**Searching over the biaxial strain in the (0001) plane for a wanted mean nearest-neighbour distance of InAlN2 (P3m1)**

Here we search for the biaxial strain in the (0001) plane that gives InAlN2 (P3m1) a mean nearest-neighbour distance of 1.968 Å, to within 0.001 Å. The calculations are done with MACE-MPA-0, using MACE 0.3.16. The settings available to us are limited to 0, +0.5, +1 and +1.5 %, so the search has to stay within these values.

As a starting point we choose 0 %, and the calculation gives 1.961 Å. At this point the result is too low. Here a basic fact helps us: stretching a crystal usually moves its atoms apart. Following it, we choose +1 % for the next run and obtain 1.968 Å. This is close enough to the target of 1.968 Å, so the search ends after two runs.